Goal: the biaxial strain in the (001) plane at which the density of K3TaO8 (I-42m) reaches 4.04 g/cm³, within 0.01 g/cm³. Calculations with r2SCAN+D3(BJ)-ATM in the unnamed plane-wave code answer this. At present, runs can be done only at -1.5, -0.75, 0, +0.75 and +1.5 %.

The first run, at 0 %, gives 3.99 g/cm³.

So far the result is too low, and stretching a crystal usually lowers its density. The search therefore moves to -1.5 %, giving 4.08 g/cm³.

A straight line through the last two results meets the target at about -0.83 %, so we run at the nearest available setting, -0.75 %, and get 4.04 g/cm³.

The target, 4.04 g/cm³, is met within tolerance. Search complete.